**Searching among crystals that contain magnesium for a given minimum direct gap**

The task is to find which of 14 crystals that contain magnesium has a minimum direct gap of 9.0 eV, within 0.4 eV. The minimum direct gap is calculated for one candidate at a time, with G0W0@LDA in ABINIT. All structures had been relaxed with PBE before the properties were calculated with a different method. What we know beforehand is the mean atomic mass of every candidate, listed here:

| candidate | structure | mean atomic mass (u) |
|---|---|---|
| Mg2SeS | P3m1 | 40 |
| Mg3Se2S | P3m1 | 44 |
| MgZnF4 | Cmmm | 28 |
| CsMgF3 | cubic perovskite | 43 |
| CaMg2Sb2 | P-3m1 | 66 |
| MgZnO2 | P-4m2 | 30 |
| KMgF3 | cubic perovskite | 24 |
| MgO | wurtzite | 20 |
| MgCl2 | rutile | 32 |
| Mg2PBr | P3m1 | 40 |
| MgF2 | rutile | 21 |
| CaMgAsBr | Pmm2 | 55 |
| LiMgF3 | cubic perovskite | 18 |
| MgTe | wurtzite | 76 |

Within crystals that contain magnesium, those with a higher mean atomic mass have in earlier results mostly shown a smaller minimum direct gap, so the mean atomic mass serves as a guide when choosing among the candidates. MgCl2 is calculated first, and its minimum direct gap is 7.1 eV. That is too low, so the next candidate should have a lower mean atomic mass: MgF2, with 21 u, which gives 11.5 eV. Drawing a straight line through the last two results, we expect the target near a mean atomic mass of 27 u. The closest remaining candidate is MgZnF4 (28 u), which yields 9.0 eV. This crystal satisfies the target of 9.0 eV, which ends the search.